### A worked example: screening crystals that contain yttrium by shear modulus

Among 10 crystals that contain yttrium, we look for one whose shear modulus comes to 93.7 GPa, allowing 3.0 GPa either way. We calculate the shear modulus with r2SCAN in VASP, one crystal at a time.

The following table gives one value per candidate: its volume per atom, as found in earlier calculations.

```
candidate             volume per atom (Å³)
YRh (CsCl type)                       20.0
CsYCdN2 (P-4m2)                       24.8
YB2 (P6/mmm)                          12.1
Y2PN (P4/mmm)                         19.0
LaYSi2O7 (C2)                         13.7
KYCdN2 (P-4m2)                        22.4
YRh3B (Pm-3m)                         14.6
YAgO2 (R-3m)                          16.5
Y2C3N6 (C2/m)                         12.7
YNiSb (half-Heusler)                  21.2
```

Among crystals that contain yttrium, a larger volume per atom mostly goes together with a lower shear modulus, as earlier results show. This gives us a useful hint for choosing the next candidate.

To begin, we calculate YB2 and obtain a shear modulus of 157.2 GPa.

Since the value exceeds the target, the next candidate should have a larger volume per atom. The calculation for Y2PN, whose volume per atom is 19.0 Å³, gives 83.6 GPa.

Since the value is too low, a crystal with a smaller volume per atom is chosen next. This is YRh3B, with 14.6 Å³, and it gives 93.1 GPa.

The result for YRh3B, 93.1 GPa, meets the target of 93.7 GPa. The search is finished after three runs.